We want the pressure at which ZnCu2GeSe4 (I-42m) has a lattice parameter c of 11.16 Å, to within 0.01 Å. To find it we run PET-MAD-S 1.6 in UPET 0.3.1 at several settings. Calculations can be done at 0, 2, 4 and 6 GPa, and at no other setting.

We start at 0 GPa and get 11.27 Å. The current result is too high. It helps to recall that pressure usually shortens the lattice parameters. Following that, we moved to 2 GPa, with a result of 11.16 Å. 11.16 Å at 2 GPa meets the target of 11.16 Å, so we stop here after two runs.